At what strain along [0001] under uniaxial stress would the minimum optical phonon frequency of YAl3O6 (R3) reach 149 cm⁻¹, within 1 cm⁻¹? Calculations with MACE-MPA-0 in MACE were used to find out. Only a fixed set of settings was available for the simulations: -3.6, -2.4, -1.2 and 0 %.

The first run, at 0 %, gave 160 cm⁻¹. The first run had used the setting at one end of the range, and its value came out too high. That left only settings on one side, so the next run used −1.2 %, which gave 157 cm⁻¹. A straight line through the last two runs reached the target at about −4.4 %. The nearest available setting was −3.6 %, which gave 150 cm⁻¹. The value was within the tolerance of the target, which ended the search after three runs.

The table below lists every run described above, in the order in which it was made.

| strain (%) | min. optical phonon at Γ (cm⁻¹) |
|---|---|
| 0 | 160 |
| −1.2 | 157 |
| −3.6 | 150 |